To find out at which pressure the lattice parameter a of H9C14NO (P2_1/c) equals 20.72 Å within 0.02 Å, a series of r2SCAN+D4 runs was made in the unnamed code. The available runs cover 0, 1.5, 3, 4.5 and 6 GPa, and nothing in between or beyond.

The first run, at 0 GPa, gives 21.10 Å. The value so far is too high. Since pressure usually shortens the lattice parameters, the next setting to try is 3 GPa, which gives 20.86 Å. Drawing a straight line through the last two results puts the target near 4.7 GPa. The nearest setting we can use is 4.5 GPa, with a result of 20.77 Å. The last two points, joined by a straight line, hit the target at about 5.3 GPa. At 6 GPa, the nearest setting on offer, the result is 20.69 Å. Between the neighbouring settings 4.5 GPa and 6 GPa the result passes the target of 20.72 Å, but both miss it by more than the tolerance. So no setting fits. The closest one is 6 GPa, with 20.69 Å, and a straight line between the two results crosses the target at about 5.4 GPa.

All runs mentioned so far are collected below, in the order they were carried out.

| pressure (GPa) | a (Å) |
|---|---|
| 0 | 21.10 |
| 3 | 20.86 |
| 4.5 | 20.77 |
| 6 | 20.69 |